Among 9 crystals that contain sulfur, we look for one whose maximum atomic spin moment comes to 2.56 μB, with a tolerance of 0.07 μB. We compute the maximum atomic spin moment candidate by candidate, using LDA in SIESTA 5.4.2. The crystal structures come from an earlier relaxation with PBE. The table below lists the density of states near the Fermi level for each candidate, taken from earlier calculations.

```
candidate                  DOS within 0.2 eV of the Fermi level (states/eV per atom)
SrRuS3 (cubic perovskite)                                                       1.11
TaCrS2O2 (Cmmm)                                                                 0.40
NbCrS2O2 (Cmmm)                                                                 0.42
BaVS3 (P6_3/mmc)                                                                0.70
VPbS3 (P6_3/mmc)                                                                0.70
CrPS2O2 (Cmmm)                                                                  0.38
VCrS2O2 (Cmmm)                                                                  0.48
SrVS3 (P6_3/mmc)                                                                0.73
CrMoS6 (Fm-3m)                                                                  0.89
```

For crystals that contain sulfur, earlier results link a higher density of states near the Fermi level to a smaller maximum atomic spin moment in most cases, and this guides the choice. The search opens with CrMoS6, which gives 0.89 μB. The value falls short of the target. We therefore try VCrS2O2, which has a lower density of states near the Fermi level of 0.48 states/eV per atom, and obtain 2.39 μB. We fit a straight line to the last two results and obtain a density of states near the Fermi level of about 0.43 states/eV per atom for the target. The closest remaining candidate, NbCrS2O2 with 0.42 states/eV per atom, gives 2.54 μB. The search stops here, after three runs, because this crystal meets the target closely enough.